## Finding the strain along [11-20] under uniaxial stress at which Na2TiWO6 (R3) reaches a wanted minimum direct gap

This search targets a minimum direct gap of 2.133 eV (within 0.009 eV) for Na2TiWO6 (R3), varying the strain along [11-20] under uniaxial stress. All runs use PBE in GPAW. Runs can be performed at -1.5, -1, -0.5 and 0 %, but not at any intermediate setting.

Starting at 0 %, we obtain 2.257 eV. Starting from an extreme setting, the first result came out too high. This leaves the settings on one side only, and the next run, with −0.5 %, yields 2.197 eV.

A straight line through the last two runs reaches the target at about −1.03 %. The nearest available setting, −1 %, gives 2.149 eV. Going further in the same direction, to −1.5 %, yields 2.105 eV. The search ends without a match. Results for −1.5 % and −1 %, two adjacent settings, enclose 2.133 eV but both miss the tolerance. We report −1 %, at 2.149 eV, as the closest, and estimate from a straight line that the target would be reached at about −1.18 %.